## Finding the pressure that gives LiF (rock salt) the wanted density

Here the target is a density of 2.66 g/cm³ for LiF (rock salt), within 0.02 g/cm³, and the quantity we vary is the pressure. Calculations are done with PBE in the unnamed code. Keep in mind that calculations are available only at -2, -1, 0, 0.3, 0.7, 1.5, 3, 5, 7.5 and 10 GPa, so the answer has to be one of these settings.

A first run at 1.5 GPa gives 2.61 g/cm³. So far the result is too low. Recall that pressure raises the density. Following that, we try 5 GPa next and obtain 2.73 g/cm³.

From the last two runs, a linear estimate gives roughly 2.96 GPa. The closest available choice is 3 GPa, where we find 2.67 g/cm³. This meets the target of 2.66 g/cm³ within the tolerance, so no further runs are needed.